To find a crystal among 10 crystals of three elements with a minimum direct gap of 2.83 eV to within 0.10 eV, sequential rVV10 calculations were carried out in Quantum ESPRESSO. The crystal structures had been relaxed with PBEsol before these calculations. The previously known mean atomic mass of the candidates is tabulated below.

| candidate | structure | mean atomic mass (u) |
|---|---|---|
| CaTiO3 | Amm2 | 27 |
| LiSrH3 | cubic perovskite | 20 |
| NaScO2 | I4_1/amd | 25 |
| Ca4Te3Se | P-4m2 | 78 |
| LaAlO3 | Imma | 43 |
| SrTiO3 | Amm2 | 37 |
| KLaS2 | R-3m | 61 |
| SrWO4 | I4_1/a | 56 |
| AlGa2Sb3 | P3m1 | 89 |
| ZnCdTe2 | R3m | 108 |

Previous results on crystals of three elements showed the mean atomic mass and the minimum direct gap mostly moving in opposite directions, those with a higher mean atomic mass having a smaller minimum direct gap. This guided the search.

First, 0.19 eV was obtained for AlGa2Sb3.

To raise the result, we selected CaTiO3, whose mean atomic mass of 27 u was lower, and obtained 2.85 eV.

The candidate CaTiO3 met the target of 2.83 eV with 2.85 eV, after two runs.